SiC (P3m1): adjusting the biaxial strain in the (10-10) plane to set the band gap

The question is at which biaxial strain in the (10-10) plane the band gap of SiC (P3m1) reaches 1.742 eV, within 0.010 eV. I answered it with PBE calculations in VASP. Only 0, +0.5, +1 and +1.5 % are available as settings for the runs.

I started at 0 %, which gives 1.814 eV. The opening run was at the limit of the settings and gave too high a value. All other settings are therefore on the same side, and +1 % came next. It returned 1.683 eV.

Drawing a straight line through the last two results gives roughly +0.55 %. The next run is at +0.5 %, the nearest available setting, and gives 1.747 eV. This is close enough to 1.742 eV, and the search ends after three runs.

For reference, this is the full list of runs, in the sequence they were carried out:

| strain (%) | band gap (eV) |
|---|---|
| 0 | 1.814 |
| 1 | 1.683 |
| 0.5 | 1.747 |